Searching crystals of two elements for a target density

The aim is to find, among 8 crystals of two elements, a crystal whose density is 3.222 g/cm³ within 0.200 g/cm³. Each candidate is calculated in turn with BLYP in the unnamed code. Already available for each candidate is its mean atomic mass, as follows.

```
candidate	structure	mean atomic mass (u)
BeNi	CsCl type	34
NaCl	rock salt	29
SiC	wurtzite	20
NaCl	CsCl type	29
NiPt	P4/mmm	127
BaS	rock salt	85
MnO	rock salt	35
YRh	CsCl type	96
```

Among crystals of two elements, a higher mean atomic mass mostly goes with a higher density, according to earlier results. The choice of candidate follows this. The search starts with MnO, which gives 5.175 g/cm³. That is too high, so a crystal with a lower mean atomic mass comes next: SiC, with 20 u. It gives 3.103 g/cm³. Its result matches the target of 3.222 g/cm³ within the tolerance, and the search stops after two runs.